Here the question is at which share of Ag replaced by Pd the mean nearest-neighbour distance of InAg3Au (Cm) comes to 2.760 Å (within 0.007 Å). Calculations with PBEsol in Quantum ESPRESSO 7.5 provide the answer. Runs are available at 0, 16.7, 50, 83.3 and 100 % and at no other settings.

Our first calculation was done at 83.3 %. It yields 2.740 Å. That falls short of the target. To find out which way the setting should move, we ran a second calculation at 100 %, which gives 2.734 Å. A straight line through the last two runs reaches the target at about 28 %. The nearest available setting is 16.7 %, which gives 2.811 Å. Since the target falls between the values obtained at 16.7 % and 83.3 %, the next run was placed at 50 %, which yields 2.761 Å. With 2.761 Å at 50 %, the target of 2.760 Å is met. The search took four runs. For exactly 2.760 Å, interpolating between the runs gives a setting of about 51.6 %.